**Screening crystals with the antifluorite structure by formation energy**

Question: which of 8 crystals with the antifluorite structure reaches a formation energy of −0.4213 eV/atom, within 0.0300 eV/atom? I answer it one calculation at a time, with HSE06 in VASP. The mean nearest-neighbour distance of every candidate is already known from earlier calculations. I list them here.

```
candidate  mean nearest-neighbour distance (Å)
Al2Cu                                   2.4926
Al2Ru                                   2.5124
Al2Co                                   2.4194
Al2Pt                                   2.5561
Pd2Si                                   2.4577
Al2Ir                                   2.5331
Pt2Si                                   2.4610
Ni2Si                                   2.2716
```

Previous results for crystals with the antifluorite structure link mean nearest-neighbour distance and formation energy. Those with a larger mean nearest-neighbour distance mostly have a lower formation energy, and I choose on that basis.

1. The first calculation, for Al2Cu, gives −0.1662 eV/atom.
2. The result is above the target, so the next pick has a larger mean nearest-neighbour distance. That is Al2Pt, with 2.5561 Å, and it gives −1.0140 eV/atom.
3. A straight line through the last two results puts the target at a mean nearest-neighbour distance of about 2.5117 Å. Of those left, Al2Ru comes nearest, at 2.5124 Å. It gives −0.4212 eV/atom.

This crystal meets the target. Done after three runs.